**Pressure required for a given minimum direct gap of NaLi2F3 (Immm)**

The aim is to find the pressure at which the minimum direct gap of NaLi2F3 (Immm) reaches 7.914 eV, within 0.030 eV. This is determined with PBEsol calculations in VASP. Runs are available at 0, 1.5, 3, 4.5 and 6 GPa and at no intermediate or further settings.

The run at 0 GPa is the first and gives 7.471 eV. The first run used a setting at one end of the available range, and the result was too low. Only settings on one side are therefore left, and 3 GPa was run next. It gave 7.770 eV. The straight line through the two most recent results crosses the target at about 4.4 GPa. At 4.5 GPa, the nearest setting available, the result is 7.905 eV. Since this is close enough to 7.914 eV, the search is complete.